The question was which strain along [001] under uniaxial stress brings the density of La3Al2FeO9 (P4/mmm) to 6.84 g/cm³, give or take 0.01 g/cm³. I answered it with PBEsol runs in GPAW 26.7.0. The calculations can only be done at -2, -1, 0, +1 and +2 %, so those are the values to pick from.

The first run, at 0 %, gave 6.81 g/cm³.

So far the value is too low. Since stretching a crystal usually lowers its density, the next setting should be −2 %. It gives 6.87 g/cm³.

From the last two runs, a linear estimate gives roughly −1.0 %. So I ran −1 %, the nearest setting. That gave 6.84 g/cm³.

This lies within the tolerance of the target. The search took three runs.

This table sums up the runs above, in order.

| strain (%) | density (g/cm³) |
|---|---|
| 0 | 6.81 |
| −2 | 6.87 |
| −1 | 6.84 |